At which biaxial strain in the (001) plane does the volume per atom of Mg2SiSnN4 (C2) come to 12.639 Å³, within 0.020 Å³? The search answers this with r2SCAN calculations in VASP 6.6.1. Calculations are available only at 0, +1.2, +2.4 and +3.6 %.

The search starts at 0 %. The result is 12.147 Å³. A result that is too low calls for a change of setting. The change is chosen because stretching a crystal usually gives it more volume. +1.2 % is taken next. It yields 12.318 Å³. The straight line through the last two points gives +3.5 %. The nearest possible setting is +3.6 %. There the value is 12.644 Å³. This is within the tolerance. The search ends here.